Calculations with SevenNet-0 in SevenNet are used to identify which of 11 crystals that contain oxygen reaches a density of 5.4 g/cm³, within 0.2 g/cm³, by taking the candidates one at a time.

The following table gives the known mean atomic mass of each candidate.

| candidate | structure | mean atomic mass (u) |
|---|---|---|
| K2La2Zr3SnO12 | I4mm | 47.0 |
| HfSnO4 | P4/mmm | 60.2 |
| BaSnO3 | R-3c | 60.8 |
| K2PbO3 | Cmc2_1 | 55.6 |
| Ba3Al2SnO8 | Cm | 50.9 |
| ScBiO3 | R3m | 60.4 |
| TaRuO4 | P2_1/c | 57.7 |
| LaLuSc2O6 | R32 | 50.0 |
| Mg2ZnCdO4 | P3m1 | 36.3 |
| Sm2NbVO8 | I-4 | 47.7 |
| TaO2 | rutile | 71.0 |

Since earlier results for crystals that contain oxygen show that a higher mean atomic mass mostly goes with a higher density, the mean atomic mass of each candidate serves as a guide in choosing which one to try. The first candidate is TaRuO4, and its density comes out as 9.1 g/cm³. Because the last value is too high, the next candidate should have a lower mean atomic mass. Mg2ZnCdO4, at 36.3 u, is chosen and yields 4.5 g/cm³. Since the value lies below the target, we turn to a crystal with a higher mean atomic mass, namely Sm2NbVO8 with 47.7 u, and obtain 6.0 g/cm³. Drawing a straight line through the two latest results, we expect the target near a mean atomic mass of 43.1 u. The closest remaining candidate is K2La2Zr3SnO12 (47.0 u), which yields 5.4 g/cm³. The calculation for K2La2Zr3SnO12 gives 5.4 g/cm³, which meets the target of 5.4 g/cm³. In total, four runs were needed.